Choice of the biaxial strain in the (0001) plane for a wanted volume per atom in ZnCdSe2 (P3m1)

The biaxial strain in the (0001) plane is sought at which the volume per atom of ZnCdSe2 (P3m1) reaches 25.700 Å³, within 0.030 Å³. This is answered by calculations with WC in SIESTA. No settings other than -0.5, 0, +0.5 and +1 % can be used for the runs.

A first run at 0 % gives 25.641 Å³. The present value is too low. The side to search is set by a known relation: stretching a crystal usually gives it more volume. Accordingly +1 % is used. It yields 25.933 Å³. Between 0 % and +1 %, the target is crossed. Next, +0.5 % is chosen. The result is 25.791 Å³. The target of 25.700 Å³ is bracketed by 0 % and +0.5 %. These settings are neighbours, so nothing lies between them. Neither result is within the tolerance. 0 % gives the closest value, 25.641 Å³. The estimate from a straight line between the two is about +0.20 %.